At which biaxial strain in the (001) plane does the in-plane stress of Y3Au3Sb4 (I-43d) come to 1.6 GPa, within 0.3 GPa? The following runs with PET-MAD-S 1.6 in UPET settle this. Runs are limited to -2.4, -1.2, +1.2 and +2.4 %, and no other setting can be chosen.

A first run at -2.4 % yields -3.6 GPa. The next run uses -1.2 %. It was chosen because the value so far is too low and because more stretching needs more tensile stress. The result is -1.8 GPa.

A straight line through the last two runs reaches the target at about +1.1 %. The nearest setting available is +1.2 %, which gives 1.5 GPa. That is close enough to 1.6 GPa to fall within the tolerance, and the search stops after three runs.